This part of the data set asks at which biaxial strain in the (001) plane the in-plane stress of K2PtBr4 (P4/mmm) reaches -0.29 GPa, within 0.06 GPa. The answer comes from calculations with PBEsol in VASP. The data set contains runs for -2, -1, +1 and +2 %, and for no other settings.

The first run, at +1 %, gives 0.27 GPa. Because more stretching needs more tensile stress, a value that is too high tells us which side to search next. The next setting is -2 %, with a result of -0.66 GPa. From a straight line through the last two points, the target lies at about -0.8 %. The run at -1 %, which is closest to that, gives -0.30 GPa. That lies close enough to the target of -0.29 GPa, so no further runs are needed.